Using PBE in GPAW, the share of Se replaced by Te was adjusted from run to run to bring the density of In2Cu2Se3S (C2) to 5.30 g/cm³, within 0.02 g/cm³. The available settings are limited to 0, 33.3, 66.7 and 100 %.

Starting at 100 %, the value obtained is 5.61 g/cm³. The first run used a setting at one end of the available range, and its value was too high. Only settings on one side therefore remain, and the next is 33.3 %, which gives 5.43 g/cm³. Moving further in the same direction, to 0 %, gives 5.30 g/cm³. As this is close enough to the target of 5.30 g/cm³, no further runs were needed.